Finding the share of Cu replaced by Pd at which Nb2Al3Cu (P6_3/mmc) reaches a target lattice parameter a

We want a lattice parameter a of 5.128 Å for Nb2Al3Cu (P6_3/mmc), within 0.002 Å. The setting to change is the share of Cu replaced by Pd. All runs are r2SCAN calculations in the unnamed code. The available settings are 0, 8.33, 16.67 and 25 %. Runs at any other setting are not possible.

At 16.67 %, the first run gives 5.141 Å. Too high. With only one point, the direction is unclear. A run at 8.33 % gives 5.133 Å. The linear estimate from the last two runs is about 3.1 %. The closest setting we can use is 0 %. There the result is 5.125 Å. So none of the available settings works. The results for the neighbours 0 % and 8.33 % enclose 5.128 Å, yet both lie outside the tolerance. The nearer one is 0 %, with 5.125 Å. A straight line through both results reaches 5.128 Å near 3.1 %.